**A target band gap among crystals that contain indium**

We have 17 crystals that contain indium and want one whose band gap is 1.5 eV, plus or minus 0.1 eV. One candidate at a time, we calculate it with rSCAN in GPAW. The structures weren't relaxed again. They had been relaxed with PBEsol before.

The table gives the mean atomic mass for each candidate, which we have already.

| candidate | mean atomic mass (u) |
|---|---|
| Al2GaInO6 (Pm) | 33 |
| In2WB2 (Imm2) | 87 |
| InN (rock salt) | 64 |
| AlInO3 (R3c) | 38 |
| InBi (P4/nmm) | 162 |
| GaIn5Sb3As3 (Cm) | 103 |
| AlIn3Sb4 (P-43m) | 107 |
| AlInAs2 (P-4m2) | 73 |
| InCuSi2O6 (C2/c) | 33 |
| In2HgTe4 (I-4) | 134 |
| GaIn2AsP2 (I-4m2) | 73 |
| GaIn3N4 (P-43m) | 59 |
| InTl2BiF6 (Fm-3m) | 85 |
| LaScAlInO6 (I-4) | 42 |
| YScInN3 (P3m1) | 48 |
| GaInO3 (R32) | 47 |
| Al3InAs4 (P-43m) | 62 |

We can lean on what is known for crystals that contain indium. There, those with a higher mean atomic mass have mostly shown a smaller band gap, and this guides the choice.

First we calculate Al2GaInO6. The result is 3.2 eV. The result is above the target, so we pick a crystal with a higher mean atomic mass, namely InTl2BiF6 at 85 u, and get 0.4 eV. Using a straight line through the two latest results, we'd want a mean atomic mass of about 65 u. Among those left, InN is nearest at 64 u, and its result is 0.4 eV. Too low. We go to a lower mean atomic mass and take AlInO3, whose mean atomic mass is 38 u. That gives 3.1 eV. The linear estimate says a mean atomic mass of about 53 u. The best match left is YScInN3, with 48 u, and it comes out at 1.6 eV. This is close enough to the target of 1.5 eV, so the search can stop with this crystal.